We want the pressure at which the density of In2SeS (P6_3mc) comes to 5.38 g/cm³, give or take 0.03 g/cm³. Calculations with PBE+D3(BJ) in VASP 6.6.1 should tell us. The settings available for runs are 0, 1, 2 and 4 GPa, and only those.

We start at 0 GPa and get 5.06 g/cm³.

So far the result is too low. We know that pressure raises the density, so that points to 2 GPa as the next setting. It gives 5.37 g/cm³. That result is within the tolerance, which wraps up the search after two runs.